### Search for a given formation energy among crystals of three elements

This entry seeks, among 13 crystals of three elements, one with a formation energy of -0.4927 eV/atom, within 0.1000 eV/atom. The formation energy is calculated for one candidate at a time with SevenNet-l3i5 in SevenNet 0.13.0.

The table lists the mean nearest-neighbour distance for each candidate, known from earlier calculations.

| candidate | structure | mean nearest-neighbour distance (Å) |
|---|---|---|
| CdSnO3 | R32 | 2.1409 |
| Ta2WN3 | R32 | 2.2049 |
| TiNiGe | half-Heusler | 2.4359 |
| TaAlO4 | I-4m2 | 1.9527 |
| HfRuSi2 | Pmma | 2.5420 |
| MgSnO3 | R32 | 2.0667 |
| AlGaO3 | R3c | 1.9006 |
| Si3SnO8 | Imm2 | 1.8048 |
| La3LuO6 | Pm | 2.2886 |
| GaInO3 | Cm | 1.9767 |
| YSc2N3 | I4/mmm | 2.2376 |
| MgHfO3 | R3c | 2.0461 |
| TiPb3O6 | P4/mmm | 2.1684 |

Within crystals of three elements, earlier results link a larger mean nearest-neighbour distance to a higher formation energy in most cases, which guides the choice of candidates.

For TiPb3O6, the first candidate, the calculation gives -1.5101 eV/atom.

With the result too low, TiNiGe is chosen for its larger mean nearest-neighbour distance of 2.4359 Å. It returns -0.7110 eV/atom.

A straight line through the last two results puts the target at a mean nearest-neighbour distance of about 2.5090 Å. Of the remaining candidates, HfRuSi2 comes nearest (2.5420 Å) and gives -0.5493 eV/atom.

Here the crystal that was looked for is found, and no further candidates are needed.